We search 10 crystals that contain bromine for a minimum direct gap of 4.5 eV. The tolerance is 0.2 eV. Candidates are calculated one at a time with revPBE+D3(BJ) in CP2K. Earlier calculations give the formation energy of each candidate. The table lists these values.

\begin{tabular}{lrr}
\hline
candidate & structure & formation energy (eV/atom) \\
\hline
K3BrCl2 & P-6m2 & -2.10 \\
KPbBr3 & cubic perovskite & -1.42 \\
RbPbBr3 & cubic perovskite & -1.48 \\
RbBr & CsCl type & -2.04 \\
Na3BrCl2 & P-6m2 & -1.93 \\
Rb2SnPbBr6 & P4/mmm & -1.45 \\
Rb2SnPbIBr5 & Pmmm & -1.41 \\
Rb2GeSnIBr5 & Pmmm & -1.35 \\
Cs2LiBiBr6 & P4/mmm & -1.55 \\
CsPbBr3 & cubic perovskite & -1.54 \\
\hline
\end{tabular}

Earlier results on crystals that contain bromine help here. Where the formation energy is higher, the minimum direct gap is mostly smaller. The next candidate is chosen on this basis.

Starting with Rb2SnPbBr6, we obtain 0.9 eV. The result is too low. K3BrCl2 has a lower formation energy, namely -2.10 eV/atom. It comes out at 4.6 eV. This is the crystal we wanted. No further candidates are needed.